The aim is a transverse strain of -0.32 % (tolerance 0.04 %) for Ba2HfTiO6 (Pmm2), to be reached by varying the strain along [100] under uniaxial stress. Calculations use PET-OMAD-S in UPET. Runs can be carried out only at -2, -1, +1 and +2 %, with no intermediate settings.

We start at +1 % and obtain -0.24 %. The value obtained so far is too high. It is known that a crystal that is stretched in one direction usually shrinks across it, so the search moves to +2 % and obtains -0.46 %. The target of -0.32 % is bracketed by the neighbouring settings +1 % and +2 %, and no setting lies in between. Of the two, +1 % comes closer with -0.24 %, still outside the tolerance. Linear interpolation suggests about +1.4 %.